Calculations with VASP at the G0W0@PBEsol level are used to find the biaxial strain in the (001) plane at which AlF3 (ReO3 type) has a minimum direct gap of 13.45 eV ± 0.01 eV. Before the property calculations, each structure was relaxed with PBEsol. The data set contains runs at -3, -2, -1 and 0 % and at no other settings.

A first calculation at 0 % gives 13.16 eV. The search started at an end of the setting range. That run gave a value below the target, so the remaining candidates all lie on one side of it. -2 % is next and gives 13.39 eV. The change was in the right direction but short of the target. At -3 %, the result is 13.45 eV. With 13.45 eV at -3 %, the target of 13.45 eV is met after three runs.